The following runs, performed with PBE+U in Quantum ESPRESSO, seek the pressure that brings the lattice parameter a of Zn4SeS3 (P-43m) to 5.40 Å, with a tolerance of 0.01 Å. Calculations are available only at the following settings: 0, 5, 10 and 15 GPa.

At 0 GPa, the initial calculation yields 5.53 Å.

So far the result is too high. It is known that pressure usually shortens the lattice parameters. The search therefore moves to 10 GPa, which yields 5.32 Å.

A straight line through the last two runs reaches the target at about 6.2 GPa. The nearest available setting is 5 GPa, which gives 5.41 Å.

This lies within the tolerance around the target of 5.40 Å, and the search ends after three runs.